The task here is to find, among 10 crystals that contain lutetium, a crystal whose transverse speed of sound is 3.06 km/s within 0.07 km/s. Each candidate is calculated in turn with SevenNet-l3i5 in SevenNet.

For each candidate, the mean nearest-neighbour distance is already known from earlier calculations, and we list it below.

```
candidate           mean nearest-neighbour distance (Å)
LaLuY2O6 (Pm)                                     2.276
Lu3GaO6 (R-3)                                     2.079
LuScAl2O6 (P3m1)                                  1.911
Lu4Zn2CuIr (R-3m)                                 2.939
Gd2LuScO6 (P2_1/c)                                2.161
La2LuScO6 (P-6m2)                                 2.184
LaLuAl2O6 (P4/mmm)                                2.022
Lu2AlGaB8 (Amm2)                                  1.971
CsLuSeS (P2_1/m)                                  2.941
Lu2AlGaO6 (Cm)                                    1.936
```

Among crystals that contain lutetium, a larger mean nearest-neighbour distance mostly goes with a lower transverse speed of sound, as earlier results show. This tells us which candidates to try first.

The first candidate is Gd2LuScO6. Its transverse speed of sound is 2.97 km/s.

This is too low, so the next candidate should have a smaller mean nearest-neighbour distance. We take Lu3GaO6, with a mean nearest-neighbour distance of 2.079 Å, and obtain 2.76 km/s.

Contrary to the rule of thumb, Lu3GaO6 takes us further from the target. The mean nearest-neighbour distance evidently does not decide the matter alone, and we continue. We are below the target, so a crystal with a smaller mean nearest-neighbour distance comes next. For Lu2AlGaO6, with 1.936 Å, the value is 2.77 km/s.

The result lies below the target, and we therefore turn to a crystal with a smaller mean nearest-neighbour distance: LuScAl2O6, whose mean nearest-neighbour distance is 1.911 Å. It gives 3.05 km/s.

This crystal therefore meets the target of 3.06 km/s within the tolerance, and the search ends after four runs.